Finding the biaxial strain in the (0001) plane at which ZrCuPb (P6_3/mmc) reaches a target volume per atom

Which biaxial strain in the (0001) plane gives ZrCuPb (P6_3/mmc) a volume per atom of 20.17 Å³? We accept results within 0.04 Å³. The calculations use VASP with PBE. The available settings are -1.2, 0, +1.2 and +2.4 %. Runs at any other setting are not possible.

At 0 %, the first run gives 19.88 Å³.

So far the result is too low. Because stretching a crystal usually gives it more volume, the next setting is +1.2 %. It gives 20.14 Å³.

That is within the tolerance, so the search stops here.